**Screening crystals that contain barium by elastic constant C11**

In this exercise, the elastic constant C11 of 13 crystals that contain barium is calculated one at a time with PBEsol in the unnamed plane-wave code until one comes within 9.0 GPa of 297.8 GPa. From earlier calculations, the formation energy is already known for each candidate:

| candidate | formation energy (eV/atom) |
|---|---|
| Ba2Fe2Se2OF2 (I4/mmm) | −1.986 |
| Ba2InOsO6 (Fm-3m) | −2.022 |
| Ba3Ga2O6 (I4/mmm) | −2.397 |
| BaNa2SiSe4 (I-42m) | −1.164 |
| Ba3ZrHf2O9 (P-3m1) | −3.412 |
| BaMnF6 (Fm-3m) | −2.992 |
| Ba2MnCrO6 (P4/mmm) | −2.333 |
| Ba3SnO5 (I4/mcm) | −2.379 |
| Ba2GaSbO6 (P4/mmm) | −2.240 |
| BaSrHfSnO6 (P4_2/mmc) | −2.860 |
| Ba3SeS2 (P-3m1) | −2.128 |
| KBaV2O6 (Fm-3m) | −2.534 |
| Ba2HfSe4 (I4/mmm) | −1.755 |

Earlier results for crystals that contain barium show that those with a higher formation energy mostly have a lower elastic constant C11, and this guides the choice. As a first candidate, Ba3SnO5 gives 105.8 GPa. Since the result is too low, we pick a crystal with a lower formation energy, namely Ba3ZrHf2O9 (−3.412 eV/atom), and get 299.3 GPa. The search among the candidates therefore ends with this crystal, whose result lies within the tolerance.